# Finding the pressure that gives TaVO5 (I4mm) a chosen mean nearest-neighbour distance

The aim is to find the pressure at which TaVO5 (I4mm) has a mean nearest-neighbour distance of 1.805 Å, to within 0.001 Å. Each trial setting is calculated with PET-OMat-S+D3(BJ) using UPET. Runs are available at 0, 2, 4 and 6 GPa and at no other settings.

The search opens with a run at 2 GPa, which gives 1.814 Å. The value obtained so far is too high. Since pressure usually brings the atoms closer together, the next run uses 6 GPa, which gives 1.797 Å.

From the last two results, a linear estimate places the target at roughly 4.1 GPa. The run at 4 GPa, the nearest available setting, yields 1.805 Å. This is within the tolerance, so the search is complete.